Searching crystals that contain cadmium for a target longitudinal speed of sound

Which of 9 crystals that contain cadmium has a longitudinal speed of sound of 5.433 km/s, within 0.100 km/s? The longitudinal speed of sound is calculated with vdW-DF-C09 in SIESTA, one candidate at a time.

Values of the volume per atom for all candidates, known from earlier calculations, are given here.

| candidate | structure | volume per atom (Å³) |
|---|---|---|
| HfCdMoO6 | P312 | 12.6 |
| BaCd2TeC | P3m1 | 25.2 |
| HfCd2 | cubic Laves | 20.2 |
| CdSb2 | Pna2_1 | 35.1 |
| CdPbSeS | R3m | 24.3 |
| Cd2Si | antifluorite | 21.8 |
| Ca4ZnCdN4 | Cmmm | 16.2 |
| CsKCdSe2 | P-4m2 | 34.6 |
| CdMoSiO6 | P312 | 11.2 |

Within crystals that contain cadmium, the longitudinal speed of sound has mostly been lower where the volume per atom is larger, according to earlier results. This rule, limited to crystals that contain cadmium, steers the choice of candidates.

The first candidate is CdSb2, with a longitudinal speed of sound of 3.333 km/s. That is too low, so the next candidate has a smaller volume per atom: HfCd2, with 20.2 Å³. It gives 4.073 km/s. The value is too low. A smaller volume per atom should help, so HfCdMoO6 (12.6 Å³) is next. Its result is 5.383 km/s. This is close enough to 5.433 km/s, so this crystal is the answer to the search.